### Setting the volume per atom of InAgSO (P3m1) by pressure

At which pressure does the volume per atom of InAgSO (P3m1) reach 19.639 Å³, within 0.050 Å³? PBE calculations in Quantum ESPRESSO 7.5 answer this. No setting other than 0, 1, 2 and 4 GPa can be run.

A first calculation at 0 GPa returns 20.183 Å³. The current value is too high, and pressure lowers the volume per atom. This points to 1 GPa as the next setting. It gives 19.885 Å³. A straight line through the last two runs reaches the target at about 1.8 GPa. The nearest available setting, 2 GPa, gives 19.617 Å³. This is within the tolerance, so the search ends.